Among 13 crystals of space group Cmmm, you look for a net spin moment per atom of 0.288 μB, with a tolerance of 0.060 μB. The calculations run one by one in VASP 6.6.1 with PBE.

For each candidate we already know the density of states near the Fermi level from previous calculations, as the table shows.

| candidate | DOS within 0.2 eV of the Fermi level (states/eV per atom) |
|---|---|
| CoNi2Pd | 1.436 |
| NbVO4 | 0.561 |
| HfVO4 | 0.500 |
| Fe4PdPt3 | 0.665 |
| TaMn | 0.992 |
| TiTaO4 | 0.525 |
| Fe3Co2Pt | 0.982 |
| CoCu2Pt | 1.122 |
| CoNiPd2 | 1.447 |
| CrNiPdPt | 1.210 |
| MgCuF4 | 0.554 |
| TiRuO4 | 0.554 |
| NbCrS2O2 | 0.396 |

Among crystals of space group Cmmm, those with a higher density of states near the Fermi level mostly have a larger net spin moment per atom in earlier results, and this guides our choice.

The first candidate is HfVO4, and its net spin moment per atom comes out as 0.167 μB. The value is too low. Next is NbVO4, whose density of states near the Fermi level of 0.561 states/eV per atom is higher, and the result is 0.317 μB. That matches the target of 0.288 μB, and the search ends after two runs.